Among 12 crystals of space group P-6m2 that contain copper, a crystal with a density of 6.0 g/cm³ ± 0.2 g/cm³ is sought. Candidates are calculated one after another using VASP at the PBE level.

Known values of the mean atomic mass for all candidates are given in the following table.

\begin{tabular}{lr}
\hline
candidate & mean atomic mass (u) \\
\hline
Cu3O2 & 45 \\
Mn3Cu & 57 \\
Sr3CuH2 & 55 \\
CuSnO & 66 \\
Al2Cu & 39 \\
CuSn2 & 100 \\
CuMo7 & 92 \\
InCuO & 65 \\
CaCu4Bi & 84 \\
Ni2Cu & 60 \\
CuMoH6 & 21 \\
BaCuGe & 91 \\
\hline
\end{tabular}

The choice of candidates is guided by earlier results for crystals of space group P-6m2 that contain copper, in which a higher mean atomic mass mostly goes with a higher density. The search begins with Sr3CuH2, giving 3.0 g/cm³. To bring the value up, the next pick had a higher mean atomic mass. It was BaCuGe, whose mean atomic mass was 91 u, and the result was 5.7 g/cm³. A straight line through the last two results put the target at a mean atomic mass of about 95 u. Of the remaining candidates, CuMo7 came nearest (92 u) and gave 9.8 g/cm³. The search was ended without a match. On the basis of the results so far and the rule that guided the search, the wanted crystal is expected to have a mean atomic mass between 91 u and 92 u, but none of the untried candidates falls in that range. The closest result was obtained for BaCuGe, at 5.7 g/cm³.